**Ga4P3N (P-4m2): the shear strain between [100] and [001] needed for a target minimum direct gap**

This search finds the shear strain between [100] and [001] that gives Ga4P3N (P-4m2) a minimum direct gap of 0.496 eV, within 0.006 eV. Each run is a revPBE+D3(BJ) calculation in GPAW. Calculations are available only at 0, +2.25, +4.5 and +6.75 %.

Run one, at 0 %: 0.622 eV. Starting from an end of the range gave a value that was too high. All remaining settings lie on one side, and +2.25 % is next. The result is 0.600 eV. The last step went the right way but not far enough. The next run, further on at +4.5 %, gives 0.553 eV. Drawing a straight line through the last two points puts the target near +7.2 %. At +6.75 %, the nearest available setting, the value is 0.493 eV. This matches the target within the tolerance. The search ends here, after four runs.